### Finding the thickness of a film with (001) faces that gives SiO2 (P4_32_12) the wanted electron affinity

The question addressed here is at which thickness of a film with (001) faces the electron affinity of SiO2 (P4_32_12) reaches 3.96 eV, within 0.01 eV, and calculations with CP2K at the PBE+D3 level are used to answer it. The structures had been optimised beforehand with LDA, a different method from that of the present calculations. In practice this question can only be addressed at 5.2, 8.6, 12 and 15.5 Å, since these are the only settings at which runs are possible.

Starting at 12 Å, one obtains 4.01 eV. This value is too high, and since a single run cannot show which direction to take, a second run is made at 8.6 Å, giving 4.10 eV. As the previous step moved away from the target, the search turns to the opposite side, at 15.5 Å, where the result is 3.96 eV. Since this meets the target of 3.96 eV within the tolerance, the search ended here, having required three runs in all.